This search varies the biaxial strain in the (100) plane for Zr3HfO8 (P-4m2). The target is a density of 7.045 g/cm³, give or take 0.010 g/cm³. The calculations use AM05 in SIESTA 5.4.2. The runs are limited to 0, +0.75, +1.5 and +2.25 %.

At +1.5 %, the first run yields 7.107 g/cm³. The value so far is too high. We know that stretching a crystal usually lowers its density. This points to +2.25 % as the next setting. It gives 7.043 g/cm³. This is within the tolerance of the target, 7.045 g/cm³. The search ends here, after two runs.